Our question concerns TiWO5 (Pm): what pressure brings its volume per atom to 11.82 Å³, give or take 0.03 Å³? To find out, we run PET-OMat-S calculations in UPET. The set of possible settings is fixed: runs can be made at 0, 2.5, 5 and 7.5 GPa, but not at any other value.

The first calculation, at 0 GPa, yields 12.37 Å³. Since the value is too high and pressure lowers the volume per atom, there is no need to test settings on the other side. The next run, at 2.5 GPa, produces 12.17 Å³. Fitting a straight line through the last two runs, we expect the target at about 6.9 GPa, so the next run is at 7.5 GPa, the nearest possible setting. It gives 11.82 Å³. This lies within the tolerance of the target, so the search ends here.